The goal here is to find the pressure at which Hf2SiC (R-3m) has a Fermi velocity of 6.07 ×10⁵ m/s, within 0.02 ×10⁵ m/s. We answer this with PBE, using FLEUR. The set of allowed settings is limited to 0, 2, 4 and 8 GPa.

We start at 0 GPa. This gives 5.80 ×10⁵ m/s. The first run was made at an extreme setting, and the result was below the target. This leaves settings on one side only. We therefore try 2 GPa next and obtain 5.94 ×10⁵ m/s.

The last two runs define a straight line, which crosses the target at about 3.9 GPa. At 4 GPa, the nearest available setting, the result is 6.06 ×10⁵ m/s. That is close enough to 6.07 ×10⁵ m/s, and no further runs are needed.